Goal: a change in volume per atom of −8.1 % for GaCo (CsCl type), within 0.3 %, by adjusting the pressure. Calculations: vdW-DF3-opt2, Quantum ESPRESSO. I have 5, 10, 15 and 20 GPa to choose from when setting up runs, and nothing in between.

First run: 15 GPa, result −6.4 %. That is too high, and one run does not show which way to go, so I tried 20 GPa. It gives −8.2 %. That is close enough to −8.1 %, so I ended the search here.